Which pressure gives LaHfNO2 (Pmma) a change in volume per atom of −2.9 %, within 0.2 %? We address this with r2SCAN calculations in VASP. Calculations are available only at 3, 6, 9 and 12 GPa.

We start at 12 GPa. This gives −5.5 %. At the edge of the available range, the first setting gives a value below the target. The search is thus restricted to one side. Setting 6 GPa is tried next and yields −3.0 %. The search is complete after two runs, as this result lies within the tolerance.